The effective hole mass of Mg3Zn2Be3S8 (C2/m) is to be brought to 0.581 mₑ, within 0.010 mₑ. The required pressure is found by runs with PBE, done in VASP. Only the settings 0, 2, 4 and 8 GPa are available for runs.

The starting point is 0 GPa. There, 0.802 mₑ is found. Too high a value was returned by the first run. That run had been made at an extreme setting. For this reason the remaining candidates all lie on one side, and 2 GPa is taken next. The result is 0.715 mₑ. From a linear estimate, the target is expected near 5.1 GPa. So 4 GPa is used, as the closest setting. The result is 0.585 mₑ. With this, the tolerance is met after three runs. No further runs are made.